Locating the wanted density among crystals that contain tantalum

Among 13 crystals that contain tantalum, the workflow seeks one with a density within 0.40 g/cm³ of 11.42 g/cm³, calculating the density with OFR2 in VASP 6.6.1 for one candidate at a time. The mean atomic mass is available for all candidates beforehand:

\begin{tabular}{lrr}
\hline
candidate & structure & mean atomic mass (u) \\
\hline
Ta2IrW & Heusler & 184.5 \\
TaAl3 & I4/mmm & 65.5 \\
Ta5Nb & R-3m & 166.3 \\
TaNbIn2O8 & P2 & 52.6 \\
TaNb & R-3m & 136.9 \\
LiTaO3 & R3c & 47.2 \\
TiTa2W & Heusler & 148.4 \\
Ta7Ir & Pm-3 & 182.4 \\
TaN & rock salt & 97.5 \\
Ta2WMo & Heusler & 160.4 \\
Ti2Ta & Cmcm & 92.2 \\
TaNb7 & I4/mmm & 103.9 \\
Ba2TaBiO6 & C2/m & 76.1 \\
\hline
\end{tabular}

In earlier results on crystals that contain tantalum, mean atomic masses and densities mostly rise together, a higher mean atomic mass going with a higher density. The search relies on this. Run 1: Ta2WMo, giving 16.13 g/cm³. Next, with a lower mean atomic mass: TaNb7 (103.9 u), giving 9.76 g/cm³. This is too low, so the next candidate has a higher mean atomic mass: TaNb, with 136.9 u. It gives 12.47 g/cm³. After three runs, the search stops with no crystal found. The results and the guiding rule place the required mean atomic mass between 103.9 u and 136.9 u. None of the remaining candidates lies there, and the nearest value obtained is 12.47 g/cm³, for TaNb.